# Finding the strain along [0001] under uniaxial stress at which Cd4Hg2Se5S (P3m1) reaches a target volume per atom

For Cd4Hg2Se5S (P3m1), the aim is to find the strain along [0001] under uniaxial stress at which the volume per atom comes to 29.64 Å³, within 0.01 Å³, using PET-OMat-S calculations in UPET 0.3.1. Only the settings -1, -0.5, 0, +0.5 and +1 % were available for the runs.

A first run is made at −0.5 % and gives 29.52 Å³.

It is known that stretching a crystal usually gives it more volume. With the present value too low, the next run therefore uses 0 %, which yields 29.58 Å³.

A straight line through the last two runs reaches the target at about +0.50 %. The nearest available setting is +0.5 %, and it gives 29.64 Å³.

The tolerance is satisfied at this point, which concludes the search.